Finding the pressure at which MgHgS2 (P-4m2) reaches a wanted volume per atom

This search targets a volume per atom of 22.821 Å³ (within 0.070 Å³) for MgHgS2 (P-4m2), varying the pressure. All runs use LDA in CP2K. Runs can be performed at 0, 1, 2 and 4 GPa, but not at any intermediate setting.

Starting at 0 GPa, we obtain 23.510 Å³.

The result so far is too high. Since pressure lowers the volume per atom, we move to 2 GPa, which gives 22.788 Å³.

This lies within the tolerance, which completes the search.

By interpolation, the setting for exactly 22.821 Å³ is close to 1.91 GPa.